Among 10 crystals that contain strontium, we look for one whose mean nearest-neighbour distance comes to 2.62 Å within 0.03 Å, calculating the mean nearest-neighbour distance with r2SCAN in the unnamed plane-wave code for one candidate after another. The mean atomic mass is already known for every candidate and is listed in the table below.

<table>
<tr><th>candidate</th><th>structure</th><th>mean atomic mass (u)</th></tr>
<tr><td>Sr3GeO</td><td>Pm-3m</td><td>70.30</td></tr>
<tr><td>SrCd2Si2</td><td>P-3m1</td><td>73.72</td></tr>
<tr><td>Sr6TeCN2</td><td>P4/mmm</td><td>69.33</td></tr>
<tr><td>Sr4NbSbS8</td><td>C2/m</td><td>58.69</td></tr>
<tr><td>Sr2As</td><td>I4/mmm</td><td>83.39</td></tr>
<tr><td>Sr2HfPbO6</td><td>P4/mmm</td><td>65.69</td></tr>
<tr><td>Sr2SeSO6</td><td>P-1</td><td>38.23</td></tr>
<tr><td>SrZrAl2O6</td><td>P4/mmm</td><td>32.88</td></tr>
<tr><td>Sr2Au2SeSF2</td><td>P4mm</td><td>89.78</td></tr>
<tr><td>SrNiCuAs2</td><td>I-4m2</td><td>71.94</td></tr>
</table>

The candidates are chosen with a rule drawn from earlier results for crystals that contain strontium, in which those with a higher mean atomic mass have mostly shown a larger mean nearest-neighbour distance.

For the first candidate, SrZrAl2O6, the mean nearest-neighbour distance is found to be 1.98 Å.

Being too low, this points towards a higher mean atomic mass. The candidate Sr4NbSbS8, with a mean atomic mass of 58.69 u, gives 2.62 Å.

That agrees with 2.62 Å within the tolerance, so this crystal is the one we were looking for.